Using PBE in GPAW, we look for the biaxial strain in the (111) plane at which the Fermi velocity of TiRu (CsCl type) equals 5.966 ×10⁵ m/s to within 0.020 ×10⁵ m/s. Keep in mind that calculations are available only at 0, +1.2, +2.4 and +3.6 %, so the answer has to be one of these settings.

The calculation at +2.4 % comes out at 6.089 ×10⁵ m/s. Since the result lies above the target and a single run shows no trend, we add a run at 0 %. It gives 6.295 ×10⁵ m/s. The linear estimate through the last two runs is about +3.8 %. At +3.6 %, the nearest setting available, the result is 5.979 ×10⁵ m/s. This is within the tolerance, so the search stops here.